The question is which of the 10 crystals that contain nitrogen reaches an electron–phonon coupling constant of 0.477 within 0.020. Each candidate gets its own calculation with PBEsol in the unnamed plane-wave code.

For each candidate, the Drude plasma energy is already known from earlier calculations. The values follow.

| candidate | Drude plasma energy (eV) |
|---|---|
| NbMoN (P3m1) | 6.48 |
| Hf2TiC2N (P-3m1) | 5.16 |
| ZrHfTiN3 (P3m1) | 7.01 |
| WMoN (R3m) | 4.70 |
| TaMoN2 (Imm2) | 4.91 |
| HfTi2CN2 (I4mm) | 5.78 |
| Ti3CdN (Pm-3m) | 2.90 |
| ZrTi2N3 (I4/mmm) | 6.64 |
| Zr2NbCN2 (P3m1) | 6.50 |
| La3AlN (Pm-3m) | 3.78 |

Earlier results on crystals that contain nitrogen give a trend. Where the Drude plasma energy is higher, the electron–phonon coupling constant is mostly larger. The choice of candidate follows it.

The first calculation, for ZrHfTiN3, gives 0.694. The result lies above the target. Next is HfTi2CN2, with a lower Drude plasma energy of 5.78 eV. It gives 0.488. This crystal is the one sought. No further candidates need checking.